This brief searches 11 crystals of space group Pmmm for a density of 6.01 g/cm³ within 0.30 g/cm³. Candidates are calculated one by one with MACE-MPA-0 in MACE 0.3.16. The mean atomic mass of each candidate is already known and is listed below.

| candidate | mean atomic mass (u) |
|---|---|
| Pd3Pt3Si2 | 120.1 |
| ZrHfSn2O8 | 52.9 |
| Ta2Al12WMo | 60.3 |
| Co3Pd3Mo2 | 86.0 |
| ZnAlCuP2 | 43.6 |
| CoCu2Pt | 95.3 |
| Co3Ni2Ru | 65.9 |
| YAl2GaN4 | 33.6 |
| YInAsBr3 | 86.4 |
| Fe2CoNi3Pt2 | 92.1 |
| SiSn3O8 | 42.7 |

Earlier results suggest that, within crystals of space group Pmmm, the density is mostly higher where the mean atomic mass is higher. This informs the next choice.

1. A first calculation, for YAl2GaN4, gives 5.26 g/cm³.
2. The last result is too low, so a crystal with a higher mean atomic mass comes next: SiSn3O8, at 42.7 u. It gives 6.19 g/cm³.

That matches the target of 6.01 g/cm³ within the tolerance, so this is the crystal looked for, found after two runs.